## Searching among crystals of space group R3m for a wanted Debye temperature

The task is to pick, from 9 crystals of space group R3m, the one whose Debye temperature is 392.74 K within 20.00 K. We work through the candidates one by one, using MACE-MPA-0 in MACE 0.3.16.

For every candidate, the mean atomic mass is already known. The table lists it.

| candidate | mean atomic mass (u) |
|---|---|
| Al8P7N | 28 |
| In5P4N | 71 |
| Sc3In2N5 | 43 |
| MoSiC2 | 37 |
| VWC2 | 65 |
| ZnIrAs2 | 102 |
| YSc2Al2N5 | 30 |
| SiSn2Pb | 118 |
| CdSnTeSe | 109 |

A useful pattern from earlier results: among crystals of space group R3m, a higher mean atomic mass mostly comes with a lower Debye temperature. We will use this as a guide. First up is MoSiC2, for which we obtain 582.29 K. The result is above the target. Following the rule of thumb, we move to a higher mean atomic mass and choose VWC2 (65 u), which gives 275.38 K. To bring the value up toward the target, we try Sc3In2N5, with a lower mean atomic mass of 43 u. The result is 398.41 K. This lies within the tolerance, so the search ends with this crystal.